We look for a crystal with a minimum direct gap of 2.79 eV, allowing 0.06 eV, among 10 crystals of space group R-3 that contain oxygen. One candidate at a time is calculated with vdW-DF-C09 in SIESTA. For each candidate, the formation energy is already known from previous calculations:

```
candidate  formation energy (eV/atom)
Li2TaSbO6                      -2.334
Ba2TaBiO6                      -2.952
Li2NbSbO6                      -2.258
Li2SbPO6                       -1.866
Na2NbSbO6                      -2.249
Ba2LaTaO6                      -3.524
Ba2LaSbO6                      -2.941
Ba2BiSbO6                      -2.340
Li2VSbO6                       -2.089
Li2TaNbO6                      -2.878
```

To choose among the candidates, we use what earlier results for crystals of space group R-3 that contain oxygen show: a higher formation energy mostly comes with a smaller minimum direct gap.

The first candidate is Ba2LaSbO6, with a minimum direct gap of 3.54 eV. Since the result lies above the target, we turn to a crystal with a higher formation energy. This is Li2TaSbO6, at -2.334 eV/atom, and it gives 2.94 eV. A straight line through the last two results puts the target at a formation energy of about -2.182 eV/atom. Of the candidates left, Na2NbSbO6 comes nearest (-2.249 eV/atom), and it gives 2.37 eV. The result falls short, and the next choice is Li2NbSbO6, whose formation energy of -2.258 eV/atom is lower. It yields 2.83 eV. The search ends with this crystal, after four runs.